# Tuning the volume per atom of SrLi3AlTe4 (P-43m) by biaxial strain in the (001) plane

The aim of this search is to find the biaxial strain in the (001) plane at which the volume per atom of SrLi3AlTe4 (P-43m) reaches 32.46 Å³, within 0.07 Å³. Each setting is checked by a calculation with PBE in GPAW. Calculations are limited to a fixed set of settings, namely -2, -1, 0, +1 and +2 %.

A first calculation at 0 % yields 31.82 Å³. The latest result is too low. The next setting is taken from the side indicated by the fact that stretching a crystal usually gives it more volume, so the search proceeds to +2 %, where the value is 32.47 Å³. The value is close enough to the target, and the workflow ends the search at this point.